Target volume per atom of Cu3Au4PdSn4 (C2/m): scan over pressure

Calculations with PET-OMat-S in UPET 0.3.1 were run for Cu3Au4PdSn4 (C2/m) to find the pressure giving a volume per atom of 18.714 Å³, within 0.060 Å³. Runs could be carried out only at 0, 1.5, 3 and 6 GPa.

A first run was made at 0 GPa. It gave 18.910 Å³.

The value at that point was too high. Since pressure lowers the volume per atom, the next run used 3 GPa, which gave 18.340 Å³.

The last two runs, joined by a straight line, pointed to about 1.0 GPa. The next run was therefore made at 1.5 GPa, the nearest available setting, and gave 18.608 Å³.

The search ended without a match. Between 0 GPa and 1.5 GPa, which are neighbours among the available settings, the result crossed 18.714 Å³, yet neither value was close enough. Of the two, 1.5 GPa was closer with 18.608 Å³. Interpolating linearly gave an estimate of about 1.0 GPa.